## A chosen volume per atom sought among crystals of space group Cmmm

Calculations with PBE in CP2K, one candidate at a time, look for a volume per atom of 9.682 Å³ within 0.500 Å³ among 13 crystals of space group Cmmm. Known mean atomic mass of each candidate:

```
candidate   mean atomic mass (u)
HfNb3S8                       59
BiSbN2Cl2                     72
In4Br3Cl                      92
TiNbGe2                       72
SiGe3O8                       31
TaW5                         183
Al2CoNi                       43
HfNb3O8                       49
GeSn3O8                       46
RhIr3O8                       67
Sn3PbO8                       58
CaZnAl8Co2                    37
HfNb3Se8                      91
```

In earlier results for crystals of space group Cmmm, mean atomic masses and volumes per atom mostly rise together: a higher mean atomic mass usually means a larger volume per atom. This guides the choice.

1. For TiNbGe2, the first candidate, volume per atom is 16.817 Å³.
2. The result is too high, which points to a lower mean atomic mass. The next candidate is therefore SiGe3O8, with a mean atomic mass of 31 u, and it gives 9.432 Å³.

Close enough to 9.682 Å³, so this is the crystal sought.